At which biaxial strain in the (001) plane does the mean nearest-neighbour distance of AlGa2As2N (I-4m2) come to 2.241 Å, within 0.001 Å? This question is addressed by PET-OMAD-S+D3(BJ) calculations performed with UPET. The settings considered here are limited to -1, 0, +1 and +2 %.

A first run is performed at 0 % and gives 2.225 Å.
The present value is too low. Because stretching a crystal usually moves its atoms apart, the appropriate next setting is +1 %, and this yields 2.233 Å.
A straight line through the last two runs reaches the target at approximately +2.0 %. The nearest available setting, +2 %, gives 2.242 Å.
Agreement with 2.241 Å is thus achieved within the tolerance, concluding the search after three runs.

The table below collects every run reported here, in the sequence in which it was performed.

| strain (%) | mean nearest-neighbour distance (Å) |
|---|---|
| 0 | 2.225 |
| 1 | 2.233 |
| 2 | 2.242 |